# The volume per atom of MgZnS2 (P-4m2) as a function of the biaxial strain in the (001) plane

At which biaxial strain in the (001) plane does the volume per atom of MgZnS2 (P-4m2) come to 20.240 Å³, within 0.020 Å³? This question is answered here with LDA calculations in GPAW 26.7.0. Only the settings -0.75, 0, +0.75 and +1.5 % were available for the runs.

The search begins at 0 %, where the result is 20.125 Å³. Physics gives a clear hint here: stretching a crystal usually gives it more volume. With the value too low, the next setting to try was +0.75 %, and it produced 20.229 Å³. With 20.229 Å³ at +0.75 %, the target of 20.240 Å³ is met, and the search was completed in two runs.